# Searching crystals that contain copper for a chosen density

This search goes through 11 crystals that contain copper to find a density of 6.80 g/cm³, within 0.30 g/cm³. One candidate is calculated at a time, using PBEsol in VASP. The known mean atomic masses of the candidates are listed below.

| candidate | structure | mean atomic mass (u) |
|---|---|---|
| CaZrCu2S4 | Pc | 48.33 |
| Zn2CuAs2O8 | P-1 | 36.32 |
| CoCu9Pt2 | P4/mmm | 85.08 |
| TiCoCuAg | P4mm | 69.55 |
| Cu4I3Cl | P-43m | 83.79 |
| Mg2ZnCuO4 | P4/mmm | 30.19 |
| Al8Cu3Ru | C222 | 42.30 |
| Al6Co2NiCuRh2 | Pmm2 | 50.65 |
| Cu4Au3 | Imm2 | 120.73 |
| TaAl5CuMo | P4/mmm | 59.42 |
| Sc2GaCu3O6 | C2/m | 37.19 |

Previous results for crystals that contain copper suggest a link: a higher mean atomic mass mostly comes with a higher density. The choice of candidates follows this.

CoCu9Pt2 is calculated first. The result is 11.81 g/cm³. The value lies above the target, so the next candidate needs a lower mean atomic mass. Al8Cu3Ru, with 42.30 u, gives 4.75 g/cm³. A straight line through the last two results puts the target at a mean atomic mass of about 54.72 u. Of the remaining candidates, Al6Co2NiCuRh2 comes nearest, with 50.65 u, and gives 6.85 g/cm³. This is the crystal the search was aiming for.